We determine the biaxial strain in the (001) plane at which the volume per atom of Pb2SeS (P4/mmm) reaches 28.669 Å³ to within 0.080 Å³, using TPSS calculations performed with VASP. In the present work, only the settings -1.5, -0.75, 0, +0.75 and +1.5 % were accessible to calculation.

A first calculation is made at 0 %, giving 28.086 Å³. The current value is too low. As stretching a crystal usually gives it more volume, the appropriate next setting is +1.5 %, for which the calculation returned 28.841 Å³.

The target is located between the runs at 0 % and +1.5 %. Accordingly, +0.75 % is tried next and gives 28.463 Å³. The search concludes without a suitable setting. Between the neighbouring settings +0.75 % and +1.5 % the result passes through the target of 28.669 Å³, yet neither value is within the tolerance. Of the two, +1.5 % comes closest, with 28.841 Å³, and a linear estimate places the target at roughly +1.16 %.

The following table summarises all runs in the order in which they were performed.

| strain (%) | volume per atom (Å³) |
|---|---|
| 0 | 28.086 |
| 1.5 | 28.841 |
| 0.75 | 28.463 |